The question is which of 8 crystals of four elements has a density of 3.5 g/cm³, within 0.1 g/cm³. It is answered by calculating the density of the candidates one by one, with PBEsol in GPAW.

The mean atomic mass of each candidate is already known and is listed in the following table.

```
candidate   structure  mean atomic mass (u)
TaPt2WTe8        P2/m                 148.0
Ti4Pb2O9F2       C2/m                  46.3
MgAg2GeSe4        I-4                  78.6
In2CdGeBi4      I-42m                 156.3
ZnSi2GeP4         I-4                  39.8
VInTl2F6        Fm-3m                  68.9
LiInAsCl          R3m                  58.0
Ba3CaNb2O9   P6_3/mmc                  52.1
```

Earlier results for crystals of four elements show that those with a higher mean atomic mass mostly have a higher density. This is used to guide the choice of the next candidate.

The calculation is first made for TaPt2WTe8, giving 9.6 g/cm³.

A lower mean atomic mass should bring the value down, so ZnSi2GeP4 is chosen, with 39.8 u. Its result is 3.5 g/cm³.

The crystal that was sought has thus been found.